## Finding the share of Hf replaced by Zr that gives Hf3N4 (Fd-3m) a set formation energy

We calculate the formation energy of Hf3N4 (Fd-3m) with PET-MAD-S 1.6 in UPET at several values of the share of Hf replaced by Zr until it equals -1.889 eV/atom within 0.004 eV/atom. The calculations can be run at 0, 33.3, 66.7, 83.3 and 100 % and at no other setting.

A first run at 33.3 % yields -1.918 eV/atom. The value falls short of the target. A second run at 0 %, to find the direction, gives -1.932 eV/atom. Wrong direction, so the next run goes to the other side, at 83.3 %: -1.869 eV/atom. Drawing a straight line through the last two results gives roughly 57 %. The closest setting, 66.7 %, yields -1.886 eV/atom. This matches -1.889 eV/atom within the tolerance. The search ends after four runs.

The table lists every run above in order of execution.

| share replaced (%) | formation energy (eV/atom) |
|---|---|
| 33.3 | -1.918 |
| 0 | -1.932 |
| 83.3 | -1.869 |
| 66.7 | -1.886 |